# Matching a set effective electron mass within crystals of four elements

For 15 crystals of four elements, the question is which one has an effective electron mass of 0.120 mₑ, give or take 0.030 mₑ. The effective electron mass of each candidate is calculated in turn with LDA in Quantum ESPRESSO 7.5.

Listed below is the minimum direct gap of the candidates, as found in earlier calculations.

```
candidate   structure  minimum direct gap (eV)
RbNaPb2Cl6     P4/mmm                     1.52
HfTiPb2O6       Fm-3m                     2.47
BaSrZr2O6        Amm2                     3.49
LaYAl2O6          R32                     4.58
SrCaTi2O6      P4/mmm                     1.96
Li3AlGa2O6       C2/m                     5.00
Ga4Sb2PN          I-4                     0.35
ZnIn4CdO8       F-43m                     1.25
SiGeSe2S2          C2                     1.59
Sc2AlIn3N6       P31m                     1.56
LiLaSb2O7       I-4m2                     0.39
La2ScAlO6      P4/mmm                     2.85
Y2Al3GaN6        P3m1                     1.14
AlGaIn4N6        P3m1                     0.40
BaCaCl2F2        P4mm                     4.72
```

The choice of candidates follows a pattern seen in earlier results for crystals of four elements: a larger minimum direct gap mostly comes with a larger effective electron mass.

The search begins with HfTiPb2O6, which gives 0.747 mₑ. That is too high, so a crystal with a smaller minimum direct gap comes next: Ga4Sb2PN, with 0.35 eV. It gives 0.051 mₑ. The last two results, joined by a straight line, point to a minimum direct gap near 0.56 eV. Next is AlGaIn4N6, whose minimum direct gap of 0.40 eV is the closest remaining. The result is 0.069 mₑ. With the result too low, Y2Al3GaN6 follows, having a larger minimum direct gap of 1.14 eV. It gives 0.407 mₑ. Outcome of the search: no match. From the guiding rule and the results so far, the minimum direct gap sought is between 0.40 eV and 1.14 eV. Among the candidates that remain untried, none has a value in this range. Of all the computed crystals, AlGaIn4N6 came closest, at 0.069 mₑ.